Among 11 crystals that contain tin, the crystal with a maximum zone-centre phonon frequency without LO shift of 457 cm⁻¹, within 30 cm⁻¹, was searched for by calculating candidates individually with SevenNet-0 in SevenNet. The table below gives the bulk modulus of every candidate as known from previous calculations.

| candidate | bulk modulus (GPa) |
|---|---|
| Sr2ZrSnO6 (P4mm) | 139 |
| NiAu2Pd3Sn2 (Pmm2) | 136 |
| ZrHfSn2O6 (R3m) | 94 |
| KSn2 (cubic Laves) | 31 |
| AgAu5Sn6 (P-3m1) | 67 |
| Cu3Ag3Sn2 (Pm) | 91 |
| ZnIn4SnN6 (Cm) | 120 |
| SnPbB2O6 (R-3) | 100 |
| Mg2SiSnSb4 (I-4) | 40 |
| Mg2GeSnO6 (R3) | 149 |
| CuAg2Sn (P2_1/m) | 80 |

Earlier data for crystals that contain tin suggest that the bulk modulus and the maximum zone-centre phonon frequency without LO shift vary together: where the bulk modulus is higher, the maximum zone-centre phonon frequency without LO shift is mostly higher as well. The choice of candidates followed this pattern.

AgAu5Sn6 was calculated first, with a maximum zone-centre phonon frequency without LO shift of 105 cm⁻¹. To raise the value, a candidate with a higher bulk modulus was selected. SnPbB2O6, with 100 GPa, gave 1145 cm⁻¹. Linear estimation from the two most recent results points to a bulk modulus of about 78 GPa. Among the remaining crystals, CuAg2Sn, with 80 GPa, is closest and gave 165 cm⁻¹. A linear estimate based on the two latest results puts the target near a bulk modulus of 86 GPa. The nearest remaining candidate is Cu3Ag3Sn2, with 91 GPa, which yielded 173 cm⁻¹. With the result below the target, the search moved to ZrHfSn2O6, whose bulk modulus is higher at 94 GPa, and obtained 727 cm⁻¹. The search was therefore concluded without a match. The results, taken together with the guiding rule, place the bulk modulus of the sought crystal between 91 GPa and 94 GPa, whereas no remaining candidate lies in that interval. Of the crystals examined, ZrHfSn2O6 came nearest, with 727 cm⁻¹.